Using r2SCAN in GPAW 26.7.0, we calculate the minimum direct gap of one candidate after another from 9 crystals of space group Cm until one comes within 0.080 eV of 0.828 eV.

For each candidate we already know the mean atomic mass, as listed below.

```
candidate   mean atomic mass (u)
AlBN2                         16
BaSrTi2O6                     42
InB5N6                        21
CdZnS2                        60
Mg2Zn3CdO6                    38
Ga5InSb5As                    96
Al3InAsP3                     45
ZnBeTeS                       59
Al3InSb3As                    79
```

Within crystals of space group Cm, earlier calculations suggest that a higher mean atomic mass usually comes with a smaller minimum direct gap. That tendency guides which candidate is tried next.

1. The first candidate is CdZnS2, whose minimum direct gap comes out as 1.973 eV.
2. The result is above the target. We therefore move to a higher mean atomic mass and take Ga5InSb5As (96 u), which gives 0.166 eV.
3. The last two results, taken on a straight line, point to a mean atomic mass of about 83 u. We therefore take Al3InSb3As, whose mean atomic mass of 79 u is nearest, and obtain 0.739 eV.

The search ends here without a match. Judging by the results so far and the rule that guided the search, the crystal sought should have a mean atomic mass between 60 u and 79 u, yet none of the candidates still untried falls in that range. The closest result was that of Al3InSb3As, at 0.739 eV.